The aim is to find the thickness of a film with (001) faces at which the band gap of Na3AsS4 (P-42_1c) reaches 1.71 eV, within 0.03 eV. This is determined by calculations with PBE in GPAW 26.7.0. The runs are restricted to the settings 7.2, 10.8, 14.4 and 18 Å.

The search was started at 18 Å, where a value of 1.65 eV was obtained.
A value that was too low was obtained with the first run, which used an extreme setting. Settings on one side only are left to be tried. 10.8 Å was run next and yielded 1.82 eV.
With the target between the values at 10.8 Å and 18 Å, an intermediate setting of 14.4 Å was chosen. This yielded 1.72 eV.
This lies within the tolerance, and the search was completed.

A complete list of the runs, in the order in which they were performed, is given in the table below.

```
thickness (Å)  band gap (eV)
18                      1.65
10.8                    1.82
14.4                    1.72
```